# Search among films that contain indium for a given band gap

Target: a band gap of 1.62 eV, within 0.06 eV. Candidates: 11 films that contain indium. Method: PBEsol in VASP, one candidate at a time.

For each candidate, the mean nearest-neighbour distance is known from earlier calculations. The table shows these values.

```
candidate	crystal structure	film	mean nearest-neighbour distance (Å)
GaIn3P4(010)	Cm	6.1 Å	2.4368
Al3InO6(100)	–	12 Å, In at the surface	1.8040
In5Bi2Sb3(100)	–	14 Å, Bi at the surface	3.0103
Ga4InAs2P3(010)	Cm	5.9 Å	2.3836
In2BAs3(11-20)	P3m1	4.0 Å	2.2973
InAlN2(110)	I-42d	8.3 Å	1.9158
InAlSb2(11-20)	P3m1	6.7 Å	2.7017
InTlSe2(101)	I4/mcm	5.2 Å	2.7554
SrIn2Pt(001)	Cmcm	11.8 Å	2.8323
AlIn2As2P(010)	Imm2	6.2 Å	2.5179
GaIn2Sb2As(11-20)	P3m1	4.4 Å	2.6097
```

In earlier results for films that contain indium, the mean nearest-neighbour distance and the band gap mostly move in opposite directions. A larger mean nearest-neighbour distance points to a smaller band gap. This guides the search. First candidate: Al3InO6(100). Result: 3.12 eV. The result is above the target. Next is Ga4InAs2P3(010), whose mean nearest-neighbour distance is larger, at 2.3836 Å. It gives 0.27 eV. This is too low. So a crystal with a smaller mean nearest-neighbour distance is next: InAlN2(110), with 1.9158 Å. It gives 0.92 eV. No crystal was found. The mean nearest-neighbour distance of the wanted crystal is expected to lie between 1.8040 Å and 1.9158 Å, given the results and the rule that guided the search. None of the remaining candidates falls there. The nearest value came from InAlN2(110): 0.92 eV. The search used three runs in total.